The density of Hf2TiSe3S3 (P3m1) was calculated with GPAW 26.7.0 at the PBE+D3(BJ) level for several values of the biaxial strain in the (0001) plane, until a value of 6.38 g/cm³ was reached within 0.02 g/cm³. Runs can be performed only at the settings -2.4, -1.2, 0, +1.2 and +2.4 %, and no intermediate values are accessible.

The search was started at 0 %, where 6.25 g/cm³ was found.

The value obtained so far was too low. Since stretching a crystal usually lowers its density, the search moved to −2.4 %, which gave 6.49 g/cm³.

Linear estimation from the last two runs gives approximately −1.3 %. The calculation was therefore performed at −1.2 %, the nearest setting available, and gave 6.37 g/cm³.

The search was completed after three runs, the setting −1.2 % giving 6.37 g/cm³, which satisfies the target.